Using HSE06@PBE in GPAW 26.7.0, we went through 11 crystals that contain sulfur one candidate at a time, looking for one with a band gap of 2.1 eV, within 0.1 eV. We used structures that had previously been relaxed with LDA. We start from the mean atomic mass, known in advance for all candidates:

| candidate | structure | mean atomic mass (u) |
|---|---|---|
| MgSnTeS | R3m | 76 |
| Pb2SeS | R3m | 131 |
| Cd2TeS | P-4m2 | 96 |
| Lu2CdS4 | spinel | 84 |
| Sr2ZrSnS2O4 | I4/m | 51 |
| Cs2Cd2Sb2SeS5 | Cm | 81 |
| Zn2GeS4 | I-42m | 47 |
| CdPbS2 | P-4m2 | 96 |
| NaTaSO2 | P4/mmm | 54 |
| MgZn2S3 | Cc | 42 |
| ZnAg2GeS4 | I-4 | 60 |

For crystals that contain sulfur, earlier results indicate that the band gap is mostly smaller where the mean atomic mass is higher. We rely on this when choosing candidates.

Calculating Sr2ZrSnS2O4 first, we find a band gap of 4.3 eV. This is too high, so we turn to a crystal with a higher mean atomic mass: Cd2TeS, whose mean atomic mass is 96 u. It gives 1.3 eV. A straight line through the last two results puts the target at a mean atomic mass of about 84 u. Of the candidates left, Lu2CdS4 comes nearest, with 84 u, and it gives 2.1 eV. This meets the target of 2.1 eV within the tolerance, so the search ends with this crystal.